At which shear strain between [001] and [100] does the minimum direct gap of ZrHf3O8 (Cmmm) come to 3.676 eV, to within 0.004 eV? This is answered here by PBE calculations using VASP 6.6.1. Calculations are available only at the settings 0, +1.8, +3.6 and +5.4 %.

The initial run is carried out at 0 % and gives 3.716 eV. At the outermost setting used in the first run, the value came out too high, which leaves only the settings on one side. Of these, +3.6 % is taken next and gives 3.678 eV. With this result inside the tolerance, the search is complete after two runs.